Maximum zone-centre phonon frequency without LO shift among crystals that contain germanium

Which of 8 crystals that contain germanium has a maximum zone-centre phonon frequency without LO shift of 772.1 cm⁻¹, within 20.0 cm⁻¹? Candidates are calculated one after another with PET-OMat-S in UPET.

Below, the mean nearest-neighbour distance of each candidate is given as found in earlier calculations.

```
candidate,structure,mean nearest-neighbour distance (Å)
La2Ge,P6_3/mmc,3.20
Si5Ge3SnC3,Pm,2.08
Co8Si7Ge,Pm,2.29
Cu2GePbSe4,I-4,2.52
Ge3N4,P31c,1.85
ZrPtGe,half-Heusler,2.69
Si3Ge3SnC,R3m,2.19
Si7Ge3,I-4m2,2.39
```

In earlier results for crystals that contain germanium, crystals whose mean nearest-neighbour distance is larger mostly had a lower maximum zone-centre phonon frequency without LO shift. The search follows this rule within the family.

1. Cu2GePbSe4 comes first. Its maximum zone-centre phonon frequency without LO shift is 220.3 cm⁻¹.
2. Since the result falls short of the target, Ge3N4 follows, its mean nearest-neighbour distance being smaller at 1.85 Å. The result is 849.9 cm⁻¹.
3. From a linear estimate the target lies near a mean nearest-neighbour distance of 1.93 Å. Among the candidates left, Si5Ge3SnC3 at 2.08 Å is closest. It returns 761.1 cm⁻¹.

With this result, the crystal sought has been found, and the search stops after three runs.